The band gap of ZnSe (wurtzite) and the strain along [0001] under uniaxial stress needed to reach a given value

Using HSE06@PBE in GPAW 26.7.0, we search for the strain along [0001] under uniaxial stress at which the band gap of ZnSe (wurtzite) equals 2.05 eV to within 0.01 eV. The starting point for these calculations was a set of structures already relaxed with PBE. The only settings at which we can run the calculation are -0.8, 0, +0.8 and +1.6 %.

The search opens with a run at 0 %, which gives 2.15 eV. That lies above the target. With only one run we do not yet know which way to move, so we add a run at -0.8 %, which yields 2.20 eV. By a linear estimate from the last two runs, the target should lie at about +1.60 %. The run at +1.6 %, the nearest setting available, gives 2.05 eV. This meets the target of 2.05 eV within the tolerance, which brings the search to an end.